### Finding the biaxial strain in the (0001) plane that gives ScBO3 (R-3c) a chosen band gap

At what biaxial strain in the (0001) plane does the band gap of ScBO3 (R-3c) reach 4.192 eV, within 0.020 eV? We answer this with calculations using PBE in GPAW. Only the following settings are available for runs: 0, +1.2, +2.4 and +3.6 %.

The run at +1.2 % comes first and gives 4.104 eV. Too low, but a single point says nothing about the slope. We therefore run at +3.6 %, which gives 3.836 eV. Drawing a straight line through the last two results, we expect the target near +0.4 %. We run at 0 %, the closest setting available, and obtain 4.181 eV. The value falls within the tolerance, so no further runs are needed. In all, the search took three runs.

Here is the full list of runs from this exercise, kept in the order of calculation.

\begin{tabular}{lr}
\hline
strain (\%) & band gap (eV) \\
\hline
1.2 & 4.104 \\
3.6 & 3.836 \\
0 & 4.181 \\
\hline
\end{tabular}